At which biaxial strain in the (0001) plane does the band gap of MgZnSe2 (P3m1) reach 2.672 eV, within 0.010 eV? This is answered here by calculations with HSE06@PBE in GPAW. All structures were first relaxed with PBEsol. Only then were the listed properties calculated, with a different method. Calculations are available only at the following settings: -1, 0, +1 and +2 %.

The first run, at 0 %, gives 2.642 eV.
This is too low, and with only one run it is not yet clear which way to go. A second run is therefore made at −1 %, giving 2.679 eV.
The value is within the tolerance, which completes the search after two runs.